For BaAlSiH (P3m1), the aim is a density of 3.85 g/cm³, within 0.01 g/cm³. The biaxial strain in the (0001) plane is varied, and each setting is calculated with PBE in SIESTA 5.4.2. No settings other than -2.4, -1.6, -0.8 and 0 % can be run.

The initial run is made at 0 % and gives 3.77 g/cm³.
So far the value is too low. The relevant fact is that stretching a crystal usually lowers its density. Accordingly, -1.6 % is tried next. Its result is 3.85 g/cm³.
This result is within the tolerance. No further run is needed.